This section identifies which of 10 films with (10-10) faces has a surface energy of 2.238 J/m², within 0.080 J/m². We calculated candidates one by one with SevenNet-0 in SevenNet 0.13.0. For each candidate, the mean nearest-neighbour distance is known from earlier calculations, as shown in the following table.

```
candidate          crystal structure    film  mean nearest-neighbour distance (Å)
ThAlRh(10-10)                  P-62m   6.1 Å                                2.683
SiPb(10-10)                 wurtzite   7.7 Å                                2.722
InN(10-10)                  wurtzite   9.2 Å                                2.121
IrTe2(10-10)               CdI2 type  10.2 Å                                2.630
Al4NiIr2Ru(10-10)               R-3m   3.6 Å                                2.421
HfTa2C3(10-10)                 P-3m1  11.1 Å                                2.151
FeNi(10-10)                     R-3m   3.6 Å                                2.416
In3Ni2(10-10)                  P-3m1   3.8 Å                                2.560
Li5Mg(10-10)                   P-62m   9.1 Å                                2.952
YMgTl(10-10)                   P-62m  12.9 Å                                3.012
```

The choice of candidates followed a trend from earlier results for films with (10-10) faces. In these, the surface energy mostly falls as the mean nearest-neighbour distance rises. For YMgTl(10-10), the first candidate, the surface energy is 0.808 J/m². The value is too low. The next candidate, In3Ni2(10-10), has a smaller mean nearest-neighbour distance of 2.560 Å and gives 0.975 J/m². The result falls short of the target. HfTa2C3(10-10), with its smaller mean nearest-neighbour distance of 2.151 Å, gives 3.388 J/m². A straight line through the last two results puts the target at a mean nearest-neighbour distance of about 2.346 Å. Of the remaining candidates, FeNi(10-10) comes nearest (2.416 Å). It gives 2.172 J/m². Its value matches 2.238 J/m² within the tolerance, so this crystal is the one we looked for.